We want the volume per atom of Si7Ge8Sn (P-4m2) to come to 22.033 Å³, give or take 0.080 Å³, by changing the pressure. Each run is a calculation with LAK in VASP 6.6.1. Only the following settings are available for runs: 0, 2, 4 and 6 GPa.

The first run, at 0 GPa, gives 23.065 Å³. At this stage the value is too high. Physics helps with the next step: pressure lowers the volume per atom. We therefore choose 4 GPa, which gives 22.001 Å³. The value falls within the tolerance, so no further runs are needed. In all, the search took two runs.